## Choice of a crystal among tungsten-doped crystals that contain carbon by change in volume per atom

Among 13 tungsten-doped crystals that contain carbon, which one reaches a change in volume per atom of -0.561 % within 0.050 %? PBE calculations in VASP 6.6.1 test one candidate at a time. From earlier calculations, the candidates have the following values of distance to the site's neighbours:

\begin{tabular}{lrrr}
\hline
candidate & crystal structure & defect & mean distance to neighbours (Å) \\
\hline
Hf7TiC4N4 & Pmm2 & W-doped, cell of 32 atoms & 2.255 \\
Ti2CN & P4/mmm & W-doped, cell of 32 atoms & 2.157 \\
Ti5CN4 & I4/m & W-doped, cell of 30 atoms & 2.151 \\
Zr4MoC5 & R-3m & W-doped, cell of 30 atoms & 2.240 \\
HfTaNbC3 & I4mm & W-doped, cell of 30 atoms & 2.239 \\
TaNb2C3 & P-3m1 & W-doped, cell of 24 atoms & 2.218 \\
TaVC2 & R-3m & W-doped, cell of 28 atoms & 2.191 \\
Ta2NbC3 & Immm & W-doped, cell of 30 atoms & 2.228 \\
Hf2Ta2CN3 & P-6m2 & W-doped, cell of 32 atoms & 2.274 \\
HfTi2CN2 & P3m1 & W-doped, cell of 24 atoms & 2.207 \\
TaNbC2 & R-3m & W-doped, cell of 28 atoms & 2.227 \\
HfTiCN & P4/mmm & W-doped, cell of 32 atoms & 2.238 \\
TaC & rock salt & W-doped, cell of 32 atoms & 2.229 \\
\hline
\end{tabular}

Among tungsten-doped crystals that contain carbon, a larger distance to the site's neighbours has mostly gone with a smaller change in volume per atom in earlier results, and the search uses this as a guide. The search starts with W-doped TaC, which gives -0.453 %. The result is too high. A crystal with a larger distance to the site's neighbours follows, W-doped HfTaNbC3 at 2.239 Å, and gives -0.564 %. Its result meets the target of -0.561 % within the tolerance, and the search among the crystals ends.